Target: a volume per atom of 21.636 Å³ ± 0.060 Å³ for MoCl3 (C2/m). Setting varied: biaxial strain in the (001) plane. Method: rVV10 in the unnamed plane-wave code. Runs are available only at -3.6, -2.4, -1.2 and 0 %.

A first calculation at -2.4 % yields 21.983 Å³. The result so far is too high. Since stretching a crystal usually gives it more volume, the next run uses -3.6 %, which gives 21.617 Å³. The value falls inside the tolerance, and the search ends here. By interpolation between runs, a value of exactly 21.636 Å³ corresponds to about -3.54 %.